Which pressure gives BeS (zinc blende) a longitudinal speed of sound of 9.294 km/s, within 0.030 km/s? To find out, we ran PBEsol calculations in Quantum ESPRESSO 7.5 at several settings. The available settings for this search are 0, 3, 6 and 9 GPa, so the answer has to be taken from these alone.

We begin at 0 GPa, which yields 8.779 km/s. Since the value from the first run is too low and that run already used the end of the range, every remaining candidate lies on one side. The next candidate, 6 GPa, gives 9.153 km/s. From a straight line through the latest two values, the target falls at roughly 8.3 GPa. Running the nearest setting, 9 GPa, gives 9.310 km/s. Since this matches the target of 9.294 km/s within the tolerance, no further runs are needed.